Biaxial strain in its plane as a means of setting the maximum zone-centre phonon frequency without LO shift of In2TeSe (single layer)

The following runs, performed with PBE in GPAW, seek the biaxial strain in its plane that brings the maximum zone-centre phonon frequency without LO shift of In2TeSe (single layer) to 210.3 cm⁻¹, with a tolerance of 0.7 cm⁻¹. Calculations are available only at the following settings: -2, -1, 0, +1 and +2 %.

The search begins at 0 %, where the result is 203.3 cm⁻¹. Being too low, this value calls for a second run, since the direction cannot be inferred from one point. At +2 % the result is 195.8 cm⁻¹. From the last two runs, a linear estimate puts the target at about −1.9 %. Of the settings available, −2 % lies closest, and there the result is 210.6 cm⁻¹. The target is thus met at −2 %, with a value of 210.6 cm⁻¹. The search took three runs.